For Te (P3_121), the pressure is varied until the change in volume per atom equals -7.838 % within 0.400 %. All runs use vdW-DF-C09 in SIESTA. Runs can be performed at the following settings only: 1.5, 3, 4.5 and 6 GPa.

First, 1.5 GPa is tried, giving -3.129 %. An extreme setting was used first and produced a result above the target. Only one side of the range is left to search. 3 GPa gave -5.742 %. A straight line through the two latest results meets the target at about 4.2 GPa. The setting 4.5 GPa is taken as nearest and gives -7.865 %. With this, the target of -7.838 % is matched within the tolerance. The search ends here.